# A survey of crystals of space group Cmcm that contain oxygen for a chosen transverse speed of sound

Our goal is a transverse speed of sound of 3.359 km/s, within 0.070 km/s, and the candidates are 9 crystals of space group Cmcm that contain oxygen. Each is calculated separately with PET-OMAD-S using UPET.

The mean nearest-neighbour distance of every candidate is already known from earlier calculations, as the following table shows.

<table>
<tr><th>candidate</th><th>mean nearest-neighbour distance (Å)</th></tr>
<tr><td>MoO3</td><td>1.78</td></tr>
<tr><td>VInO4</td><td>1.78</td></tr>
<tr><td>WO3</td><td>1.82</td></tr>
<tr><td>MgSO4</td><td>1.57</td></tr>
<tr><td>VGaO4</td><td>1.75</td></tr>
<tr><td>CdSO4</td><td>1.61</td></tr>
<tr><td>VAlO4</td><td>1.74</td></tr>
<tr><td>Ag2SiO3</td><td>1.81</td></tr>
<tr><td>ScVO4</td><td>1.77</td></tr>
</table>

Since earlier results for crystals of space group Cmcm that contain oxygen show that a larger mean nearest-neighbour distance mostly goes with a lower transverse speed of sound, the mean nearest-neighbour distance of each candidate serves as a guide in choosing which one to try.

Taking WO3 first, we obtain 3.148 km/s.

Since the value lies below the target, we turn to a crystal with a smaller mean nearest-neighbour distance, namely Ag2SiO3 with 1.81 Å, and obtain 2.207 km/s.

The calculation for Ag2SiO3 goes against the rule of thumb, since the result moved away from the target. Other factors besides the mean nearest-neighbour distance matter, but we continue the search. Because the last value is too low, the next candidate should have a smaller mean nearest-neighbour distance. VAlO4, at 1.74 Å, is chosen and yields 4.881 km/s.

Since the value lies above the target, we turn to a crystal with a larger mean nearest-neighbour distance, namely MoO3 with 1.78 Å, and obtain 3.370 km/s.

With that, the search is over, since this crystal matches the target within the tolerance after four runs.